**The minimum direct gap of crystals of space group Pmm2 that contain oxygen: looking for a target value**

The question in this section is which of 12 crystals of space group Pmm2 that contain oxygen has a minimum direct gap of 3.70 eV, to within 0.07 eV. The minimum direct gap was calculated one candidate at a time with PBEsol+U in SIESTA 5.4.2. All structures had first been relaxed with PBEsol, and these relaxed structures were then used for the calculations.

For each candidate, the known mean atomic mass is shown in the table below.

```
candidate  mean atomic mass (u)
KLaTi2O6                     37
KScTi2O6                     28
BaSrTi2O6                    42
KTi2AlO6                     26
HfSnPb2O6                    81
HfTiSn2O6                    56
TiSnPb2O6                    68
ZrSnPb2O6                    72
BaTi2SnO6                    45
BaTi2PbO6                    54
HfTiPb2O6                    74
KTi2BiO6                     44
```

Previous results indicate that, for crystals of space group Pmm2 that contain oxygen, those with a higher mean atomic mass tend to have a smaller minimum direct gap. I used this to select the candidates. The calculation for BaTi2PbO6, the first candidate, gives 2.21 eV. The value is below the target, so the next candidate has a lower mean atomic mass. This is KTi2AlO6 (26 u), which gives 3.73 eV. This is close enough to 3.70 eV to meet the tolerance, so this crystal is the one that was wanted.